**CoS2 (Pa-3): locating the pressure that yields a chosen volume per atom**

This entry records a search for the pressure at which CoS2 (Pa-3) has a volume per atom of 13.497 Å³, to within 0.030 Å³. All runs use MACE-MPA-0 in MACE. Only the settings 0, 1.5, 3 and 4.5 GPa were available for the calculations.

The initial run at 0 GPa returned 13.548 Å³.

Given that pressure lowers the volume per atom, a value that is too high indicates on which side the next setting should lie. Accordingly, 1.5 GPa was chosen and gave 13.421 Å³.

No available setting gives a result within the tolerance. The two settings on either side of the target of 13.497 Å³ are 0 GPa and 1.5 GPa, and the closer of them is 0 GPa, which gave 13.548 Å³. Linear interpolation between their results indicates a setting of about 0.6 GPa.